This search targets an electron affinity of 4.73 eV (within 0.03 eV) among 10 films that contain mercury. I calculate candidates one by one with PBE in VASP 6.6.1.

From earlier calculations, I have the following values of band gap for the candidates.

```
candidate         crystal structure    film  band gap (eV)
MgHgTeSe(11-20)                 R3m  13.5 Å            1.0
ZnHg2SeS2(11-20)               P3m1  10.4 Å            0.8
Mg2CdHgTe4(010)                  Cm   7.0 Å            1.6
CdHg4Te5(100)                 I-4m2   4.7 Å            1.3
CdHgTeS(11-20)                 P3m1   8.9 Å            1.1
ZnHg4Se5(11-20)                 R3m   8.7 Å            0.7
Hg5Te3Se2(11-20)                R3m   4.6 Å            1.2
Cu2HgI4(101)                  I-42m  16.7 Å            0.8
Zn3CdHg2Se6(010)                 Cm  12.7 Å            0.9
CdHgS2(11-20)                   R3m   6.3 Å            1.3
```

Earlier results for films that contain mercury show that those with a larger band gap mostly have a smaller electron affinity. I use this trend to guide the choice of the next candidate.

1. I start with Cu2HgI4(101), whose electron affinity comes out as 4.43 eV.
2. Too low. A crystal with a smaller band gap comes next, namely ZnHg4Se5(11-20) at 0.7 eV, which gives 4.71 eV.

I therefore take this crystal as the one I was looking for, since its result meets the target within the tolerance. In total I made two runs.